## Finding a wanted longitudinal speed of sound among crystals that contain calcium

Here we go through 11 crystals that contain calcium, calculating the longitudinal speed of sound of one at a time with PET-MAD-S 1.6 in UPET, until one reaches 5.322 km/s within 0.100 km/s.

For each candidate the mean nearest-neighbour distance is already known from earlier calculations:

```
candidate     structure  mean nearest-neighbour distance (Å)
CaMg2AsN           C2/m                                 2.25
CaCdBiF          P4/nmm                                 2.70
Ca4AlBi            P4mm                                 3.21
Ca3Ag3SbP2          P-6                                 2.81
Ca2Mg4As3N           Cm                                 2.48
Ca2AgSb         Heusler                                 3.27
CaAlAs             P3m1                                 2.70
Ca6Ag6SbAsP4        P-6                                 2.80
Ba2CaMoO6         Fm-3m                                 2.16
CaCuAs            P-62m                                 2.74
Ca3La3Pb2          R-3m                                 3.56
```

Earlier work on crystals that contain calcium shows that their longitudinal speeds of sound mostly fall as their mean nearest-neighbour distances grow, so the mean nearest-neighbour distance of a candidate is a fair guide to its longitudinal speed of sound.

We start with CaCuAs, which gives 4.755 km/s. Since the value is too low, we move to Ca2Mg4As3N, which has a smaller mean nearest-neighbour distance (2.48 Å). The result is 5.408 km/s. This is the crystal we were after, which ends the search after two runs.